Selection from crystals of space group Imm2 by effective hole mass

We search 8 crystals of space group Imm2 for one with an effective hole mass of 0.8 mₑ to within 0.1 mₑ, computing each candidate in turn with PBEsol in FLEUR.

The table lists the band gap for every candidate, taken from previous calculations.

```
candidate   band gap (eV)
Zn2BeS3             2.883
YScGaN3             0.869
Al2GaSbAs2          0.988
ScAlInN3            1.885
NaLi5S3             3.310
Al2GaAsP2           1.327
AlGa2P2N            0.362
AlGa2Sb3            0.438
```

For crystals of space group Imm2, a larger effective hole mass has mostly been found together with a larger band gap, and the selection relies on this.

First, AlGa2Sb3 is calculated, yielding 0.1 mₑ. The result falls short of the target. We turn to NaLi5S3, whose band gap is larger at 3.310 eV, and obtain 0.8 mₑ. This crystal meets the target of 0.8 mₑ within the tolerance, so the search stops here.